Setting the volume per atom of ZnO (rock salt) through the share of O replaced by S

Goal: the share of O replaced by S at which ZnO (rock salt) has a volume per atom of 13.010 Å³, within 0.300 Å³. Calculations with PBEsol in Quantum ESPRESSO. Choice of setting is restricted to 0, 25, 50, 75 and 100 %.

First run at 75 %: 14.337 Å³. Too high, and the direction is not yet known, so a second run at 50 %: 12.861 Å³. This is within tolerance, and the search ends after two runs.